### Search among crystals of three elements for a target band gap

Which of 11 crystals of three elements has a band gap of 4.58 eV, within 0.10 eV? Candidates are calculated one by one, using PBE+D3(BJ) in GPAW. Relaxed structures from PBEsol served as the starting point for these calculations. The following table gives the known mean atomic mass for every candidate.

```
candidate  structure  mean atomic mass (u)
In5As2P3          Cm                 81.69
AlGa2N3         Imm2                 34.74
Ga2SbAs        P-4m2                 84.03
SrCa3O4         C2/m                 33.98
Al3As2P         P3m1                 43.63
InAuSn          R-3m                143.50
LiIn2Bi      Heusler                111.39
GaInSb2          R3m                107.02
MgAl2O4          R3m                 20.32
Zn3N2O8       P2_1/c                 27.09
Al2SbAs        P-4m2                 62.66
```

The selection draws on earlier results for crystals of three elements, in which a higher mean atomic mass has mostly been accompanied by a smaller band gap.

The first calculation, for GaInSb2, yields 0.00 eV. This is below the target, so a crystal with a lower mean atomic mass was chosen next: MgAl2O4, whose mean atomic mass is 20.32 u. It gives 4.62 eV. This crystal fits the target, and the search stops here.